Among 10 crystals of space group Cmmm, one with a bulk modulus of 164 GPa (tolerance 5 GPa) is sought. Each candidate is calculated in turn with MACE-MPA-0 in MACE.

Mean nearest-neighbour distance for each candidate, from earlier calculations:

| candidate | mean nearest-neighbour distance (Å) |
|---|---|
| ZrTiSi2 | 2.62 |
| HfSn3Se8 | 2.77 |
| ScTi3O4 | 2.17 |
| ScNi4Pt | 2.47 |
| TiNbAl2 | 2.78 |
| HfTiNbN3 | 2.19 |
| Co3RuSi8 | 2.33 |
| IrRu3O8 | 1.98 |
| TaMoO4 | 2.02 |
| Fe14CoNi | 2.48 |

The choice is guided by earlier results for crystals of space group Cmmm: a larger mean nearest-neighbour distance mostly means a lower bulk modulus.

The first run, for ScTi3O4, gives 214 GPa.

Above the target, so a larger mean nearest-neighbour distance is needed: Co3RuSi8, at 2.33 Å, gives 173 GPa.

Too high, hence ScNi4Pt, with mean nearest-neighbour distance 2.47 Å, which is larger. It gives 166 GPa.

ScNi4Pt meets the target with 166 GPa, after three runs.